Calculations with PET-MAD-S 1.6 in UPET, made for one candidate at a time, are used to identify which of 11 crystals that contain sulfur has a shear modulus of 22.28 GPa, within 0.90 GPa. The following table lists the volume per atom of each candidate, known from earlier calculations.

| candidate | structure | volume per atom (Å³) |
|---|---|---|
| HfSn3TeSe2S5 | P1 | 25.6 |
| Zn5SeS4 | R3m | 20.2 |
| CdCu2SnSe2S2 | Pc | 22.8 |
| WSO6 | R-3 | 9.9 |
| Hg4SeS3 | P3m1 | 27.0 |
| Cu2HgSiSe3S | Cm | 21.7 |
| CdSnPb2S4 | P4/mmm | 24.8 |
| K2SeS2 | Cmc2_1 | 28.1 |
| Zn3CdSeS3 | Amm2 | 21.7 |
| Si3SnSe7S | P1 | 27.1 |
| Cs6ZnSnS6 | Cm | 36.7 |

Among crystals that contain sulfur, a larger volume per atom has mostly gone with a lower shear modulus in earlier results. The choice of candidate follows this.

First in line is K2SeS2. Its calculated shear modulus is 11.73 GPa. Because the last result is too low, HfSn3TeSe2S5 is chosen next for its smaller volume per atom, 25.6 Å³. It yields 22.91 GPa. With this value inside the tolerance, the search is complete after two runs.